# A target ionisation energy among films that contain caesium

Among 10 films that contain caesium, we look for one with an ionisation energy of 7.86 eV ± 0.20 eV. Candidates are calculated one by one with PBEsol in VASP 6.6.1.

The band gap of each candidate is known from earlier calculations and listed below.

```
candidate         crystal structure                    film  band gap (eV)
Cs3H3Cl2F4(100)                   –  9 Å, Cl at the surface            4.9
CsKMnH6(110)                  F-43m                   9.0 Å            1.7
Cs2RbI3(110)                 I4/mmm                  11.3 Å            3.9
Cs2HfS3(010)                 P2_1/m                   5.8 Å            1.8
CsRbO2(100)                    Imm2                   6.3 Å            0.7
Cs2O(11-20)                    R-3m                   8.3 Å            0.8
Cs2TiBr2Cl4(110)               Imm2                  18.0 Å            1.7
CsCl(110)                 rock salt                  12.2 Å            4.3
CsKSiF6(110)                  F-43m                   9.1 Å            6.6
CsRbCl2(110)                 P4/mmm                  10.1 Å            4.6
```

Since earlier results for films that contain caesium mostly pair a larger band gap with a higher ionisation energy, the search is guided by the band gap.

The search starts with Cs2HfS3(010), which gives 4.22 eV.

Since the value is too low, the next candidate has a larger band gap: Cs3H3Cl2F4(100), with 4.9 eV. Result: 6.91 eV.

By a straight line through the last two points, the target lies near a band gap of 6.0 eV. CsKSiF6(110), with 6.6 eV, comes closest and gives 7.99 eV.

This crystal meets the target 7.86 eV, and the search ends.